Tuning the band gap of NbInPb2O6 (Amm2) through the biaxial strain in the (100) plane

The goal is to find the biaxial strain in the (100) plane at which the band gap of NbInPb2O6 (Amm2) comes to 2.587 eV, give or take 0.010 eV. The tool for this is PBE, run in ABINIT. Runs were possible at a fixed set of values, namely -2, -1, 0, +1 and +2 %.

The search begins at 0 %, which gives 2.664 eV. The result lies above the target. A second run, at +2 %, is needed to find the direction. It yields 2.520 eV. The last two runs define a straight line. It hits the target at roughly +1.1 %. At +1 %, the nearest setting, the value is 2.589 eV. The value falls within the tolerance. With three runs, the search is complete.